Calculations with PBEsol in VASP are used to find which of 10 crystals that contain germanium has an isotopically pure lattice thermal conductivity at 300 K of 17 W/(m K), within 2 W/(m K). They are made for one candidate at a time.

For each candidate, the transverse speed of sound is already known from previous calculations, and the table below gathers them.

| candidate | structure | transverse speed of sound (km/s) |
|---|---|---|
| Si3GeO8 | Cmmm | 6.272 |
| Cs2GeCl6 | Fm-3m | 1.349 |
| TiPtGe | half-Heusler | 2.518 |
| TiNiGe | half-Heusler | 3.644 |
| ZrPtGe | half-Heusler | 2.504 |
| TiPdGe | half-Heusler | 2.719 |
| ZnGeN2 | I-42d | 4.014 |
| MgGeN2 | P3m1 | 4.067 |
| LiGeBS4 | I-4 | 2.854 |
| GeSe | R3m | 2.433 |

For crystals that contain germanium, previous results indicate that the transverse speed of sound and the isotopically pure lattice thermal conductivity at 300 K tend to rise together, those with a higher transverse speed of sound mostly having a higher isotopically pure lattice thermal conductivity at 300 K. We use this to pick candidates. Starting with TiPdGe, we find an isotopically pure lattice thermal conductivity at 300 K of 30 W/(m K). Too high. Following the rule of thumb, we choose GeSe, whose transverse speed of sound of 2.433 km/s is lower, and find 4 W/(m K). Too low. Following the rule of thumb, we choose TiPtGe, whose transverse speed of sound of 2.518 km/s is higher, and find 28 W/(m K). This is too high, so the next candidate should have a lower transverse speed of sound: ZrPtGe, with a transverse speed of sound of 2.504 km/s. It gives 16 W/(m K). With this, the crystal that matches the target of 17 W/(m K) has been found.